Screening crystals that contain aluminium for a target shear modulus

We search 16 crystals that contain aluminium for a crystal whose shear modulus is 48.08 GPa to within 3.00 GPa. Each candidate is calculated separately with SevenNet-0, using SevenNet 0.13.0.

The volume per atom of each candidate is known from earlier calculations and is listed in the table below.

| candidate | structure | volume per atom (Å³) |
|---|---|---|
| Al6SbAsP4 | Cm | 22.39 |
| ZnCrAlFe | P4mm | 12.78 |
| Al2CuPt | P3m1 | 15.06 |
| TaMnAlRu | F-43m | 14.21 |
| AlGaIn2As2P2 | Pm | 24.72 |
| La2AlBiO6 | R-3 | 14.25 |
| AlCuTe2 | P3m1 | 28.03 |
| MgAl2O4 | spinel | 9.74 |
| Al2Co5 | R-3m | 11.42 |
| Y2Sc4Al3InN10 | C2/m | 11.47 |
| Nb6AlIn | Pm-3 | 18.42 |
| LuAlO3 | R3m | 11.43 |
| EuAlGa3 | I4mm | 21.10 |
| Al3Ga2P4N | Cm | 18.54 |
| Ti2AlGaO6 | R3 | 10.25 |
| La2AlInO6 | R-3 | 12.80 |

The choice is guided by earlier results for crystals that contain aluminium, in which a larger volume per atom mostly goes with a lower shear modulus.

First, Al2CuPt is calculated, with a result of 21.53 GPa.

The value is too low. MgAl2O4, whose volume per atom is smaller at 9.74 Å³, comes next and gives 87.67 GPa.

From a straight line through the two most recent results, the target corresponds to a volume per atom of about 12.92 Å³. The closest remaining crystal is La2AlInO6 (12.80 Å³), with a result of 50.03 GPa.

The result is within the tolerance, so this is the crystal we were looking for.